Which biaxial strain in the (0001) plane brings the density of WMoS4 (P-6m2) to 6.448 g/cm³? We accept results within 0.020 g/cm³. Each run is done with GPAW at the PBE+D3(BJ) level. Only the settings -2, -1, 0, +1 and +2 % are available for runs.

The search begins at 0 %, with a result of 6.516 g/cm³.
The last result is too high. The relevant physics is that stretching a crystal usually lowers its density. +1 % lies on the side this suggests. Its result is 6.409 g/cm³.
The search ends without a match. The target, 6.448 g/cm³, falls between the results for the neighbouring settings 0 % and +1 %. Both miss it by more than the tolerance. +1 % comes closest, at 6.409 g/cm³. Interpolating linearly gives about +0.6 %.